Finding the strain along [110] under uniaxial stress that gives CaO (rock salt) a chosen density

Using PBEsol in Quantum ESPRESSO, we search for the strain along [110] under uniaxial stress at which the density of CaO (rock salt) comes to 3.39 g/cm³, allowing a deviation of 0.01 g/cm³. We can run the calculation only at -2.4, -1.2, 0, +1.2 and +2.4 %.

We begin at 0 % and obtain 3.44 g/cm³. The value so far is too high. Since stretching a crystal usually lowers its density, the next run moves to +2.4 %, which gives 3.39 g/cm³. This lies within the tolerance, and the search ends after two runs.